The task is to find the pressure at which Cs2Se (P6_3/mmc) has a density of 4.940 g/cm³, within 0.040 g/cm³. The calculations use r2SCAN in VASP. The available settings are limited to 0, 0.5, 1 and 2 GPa.

A first calculation at 2 GPa yields 5.026 g/cm³. So far the value is too high. It is known that pressure raises the density. This points to 0.5 GPa as the next setting. The result is 4.685 g/cm³. The results at 0.5 GPa and 2 GPa lie on either side of the target. The run at 1 GPa lies between them and gives 4.809 g/cm³. The results for 1 GPa and 2 GPa lie on either side of 4.940 g/cm³. These are neighbouring settings. Neither falls within the tolerance. The closer result comes from 2 GPa: 5.026 g/cm³. A straight line between them would reach 4.940 g/cm³ near 1.60 GPa.